Finding the biaxial strain in the (0001) plane that gives ZnCO3 (R-3c) the wanted volume per atom

Using PBEsol in the unnamed code, we look for the biaxial strain in the (0001) plane at which the volume per atom of ZnCO3 (R-3c) equals 9.456 Å³ to within 0.010 Å³. Keep in mind that calculations are available only at -0.8, 0, +0.8 and +1.6 %, so the answer has to be one of these settings.

At 0 %, the first calculation yields 9.313 Å³. So far the result is too low. Recall that stretching a crystal usually gives it more volume. Following that, we try +0.8 % next and obtain 9.385 Å³. A linear estimate from the last two points puts the target near +1.59 %. We take the closest setting, +1.6 %, and obtain 9.460 Å³. The result lies within the tolerance, and we are done.

All runs discussed so far are collected below in the order in which they were made.

```
strain (%)  volume per atom (Å³)
0                          9.313
0.8                        9.385
1.6                        9.460
```